The search concerns Ga2InSbAs2 (P3m1) and asks which strain along [1-100] under uniaxial stress brings its volume per atom to 27.912 Å³, within 0.030 Å³. The answer is obtained from MACE-MPA-0 calculations in MACE. Calculations are available only at -2.4, -1.2, 0, +1.2 and +2.4 %.

Initially, a run is made at +1.2 %. It returns 28.057 Å³. Because stretching a crystal usually gives it more volume, a value that is too high points to 0 % as the next setting. This run gives 27.921 Å³. This lies within the tolerance, and no further runs are required.